Among 14 crystals that contain arsenic, one with an elastic constant C12 of 36.7 GPa is sought. The tolerance is 2.0 GPa. Calculations use PET-MAD-S 1.6 in UPET and cover one candidate per run. Input data: the volume per atom of each candidate, from earlier calculations.

```
candidate          volume per atom (Å³)
CaInAs (P6_3/mmc)                 25.49
RbSr2AsI2 (P-6m2)                 39.38
TaZn2BAs4 (I-4)                   20.66
KSn2As2 (R-3m)                    28.14
GaTlAsP (R3m)                     25.25
GaIn2As2N (I-4m2)                 21.78
B5SbAsP3 (R3m)                    13.29
Al3B2Sb3As2 (R3m)                 22.52
Mg4As2O9 (P-3c1)                   9.77
Nb4As3C (P3m1)                    15.98
AlGa4As4N (R3m)                   20.16
Nb2Mo2As3C (P3m1)                 15.18
Al5AsP4 (R3m)                     20.98
Al2InAsP2 (P3m1)                  23.00
```

Earlier results cover crystals that contain arsenic. Within this group, the elastic constant C12 is mostly lower when the volume per atom is larger. This trend guides the next choice. Al2InAsP2 is calculated first. It gives 44.9 GPa. Too high. The next pick is GaTlAsP, whose volume per atom is larger, at 25.25 Å³. It gives 36.1 GPa. Its value meets the target of 36.7 GPa within the tolerance. The search stops with this crystal.